# Finding the pressure that gives Cs2IF (R-3m) a target lattice parameter c

Here we search for the pressure that brings the lattice parameter c of Cs2IF (R-3m) to 25.04 Å within 0.05 Å, using PBE in Quantum ESPRESSO 7.5. Our choice is restricted to 0, 1.5, 3, 4.5 and 6 GPa, because these are the only settings at which a run can be done.

The starting run at 1.5 GPa comes out at 24.50 Å.

The current value is too low, and since pressure usually shortens the lattice parameters, we choose 0 GPa for the next run. It yields 25.02 Å.

That is within the tolerance, and the search ends here.